At what strain along [110] under uniaxial stress does the mean nearest-neighbour distance of BaZr2PbO6 (P4/mmm) come to 2.2138 Å, give or take 0.0020 Å? This search answers the question with LDA calculations run in VASP. Runs are available at -4.5, -3, -1.5 and 0 % and at no other settings.

Starting at 0 %, we get a result of 2.2350 Å. The value obtained so far is too high. Since stretching a crystal usually moves its atoms apart, the next run uses -1.5 %, which gives 2.2256 Å. Fitting a straight line through the last two runs, we expect the target near -3.4 %. The closest setting available is -3 %, and there the result is 2.2149 Å. The result is close enough to the target of 2.2138 Å, and no further runs are needed.